The aim is to find the biaxial strain in its plane at which MgSnSeS (single layer) attains a film height of 4.76 Å (tolerance 0.01 Å). Calculations with WC in SIESTA 5.4.2 are used to answer this. The admissible settings are limited to 0, +0.75, +1.5 and +2.25 %.

At +0.75 %, the initial calculation yields 4.71 Å. A second run is needed to find the direction, the first value being too low. It is made at +1.5 % and gives 4.67 Å. A linear estimate from the last two results places the target near -0.19 %. At 0 %, the closest setting available, the value is 4.76 Å. The value is sufficiently close to the target of 4.76 Å, and the search is complete after three runs.